The biaxial strain in the (0001) plane required for the mean nearest-neighbour distance of ScZnInO4 (R3m) to reach 2.042 Å, within a tolerance of 0.001 Å, is located by a series of r2SCAN runs in VASP. The search was confined to the discrete settings -2, -1, 0, +1 and +2 %.

A value of 2.027 Å results from the initial calculation at −1 %. 0 % was tried next, because the value so far was too low and stretching a crystal usually moves its atoms apart. It gave 2.034 Å. Linear estimation based on the last two runs gives a setting of about +1.1 %. The run at +1 %, the closest available, results in 2.042 Å. The target of 2.042 Å is thus met within the tolerance, and no further runs were required.